Task: which of 15 crystals of space group Cmm2 has a volume per atom of 13.13 Å³, within 0.70 Å³? We calculate the volume per atom with r2SCAN in the unnamed code, one candidate at a time. We already know the mean atomic mass of all candidates. The table gives it.

```
candidate    mean atomic mass (u)
Zr2SiGeO8                    34.3
Ta2NbWMo2                   138.4
Al2Ga2Sb3P                   73.7
Nb2MoO8                      37.3
AlGa3Bi2As2                 100.5
Al2In2Sb3As                  90.5
ZnCd3Se2S2                   78.1
Mn4Ni7Pt5                   100.4
Hf2TaWO8                     70.8
BeCd3Se2S2                   71.0
MnCu3Se2S2                   58.5
Ba3ZrTi2O9                   49.5
WSiGe2O8                     40.4
TaNbMo2                     116.4
SiGe2SnO8                    35.0
```

Earlier results for crystals of space group Cmm2 show a pattern. Those with a higher mean atomic mass mostly have a larger volume per atom. This guides our choice. For TaNbMo2, the first candidate, the volume per atom is 16.71 Å³. The value is above the target. So the next crystal should have a lower mean atomic mass. Mn4Ni7Pt5 has 100.4 u, and it gives 12.91 Å³. This is the crystal we were looking for.